# Effect of biaxial strain in the (0001) plane on the density of Zn5CdS6 (P3m1)

This search finds the biaxial strain in the (0001) plane that brings the density of Zn5CdS6 (P3m1) to 4.26 g/cm³, with a tolerance of 0.01 g/cm³. All runs were done with Stillinger-Weber in LAMMPS. Keep in mind that the calculations are available at -1.5, 0, +1.5 and +3 % and at no other settings.

Starting at +1.5 %, we obtain 4.18 g/cm³.

The current value is too low, and stretching a crystal usually lowers its density. This points to -1.5 % as the next setting. The run gives 4.32 g/cm³.

Drawing a straight line through the last two results, the target falls at about -0.2 %. The nearest setting we can use is 0 %. It gives 4.25 g/cm³.

That result is close enough to the target, and the search ends.